# Reaching a target transverse strain in Ba3Ti2SnO9 (Cmmm) by varying the strain along [100] under uniaxial stress

At which strain along [100] under uniaxial stress does the transverse strain of Ba3Ti2SnO9 (Cmmm) come to 0.3 %, within 0.1 %? This is determined here by calculations with SevenNet-0, carried out in SevenNet 0.13.0. Only the settings -2.4, -1.2, +1.2 and +2.4 % were available for the runs.

A first calculation at +2.4 % returns -0.6 %. At this point the result is too low. It is known that a crystal that is stretched in one direction usually shrinks across it. This points the search toward -1.2 %, where the value is 0.3 %. The result lies within the tolerance, and the search is complete after two runs.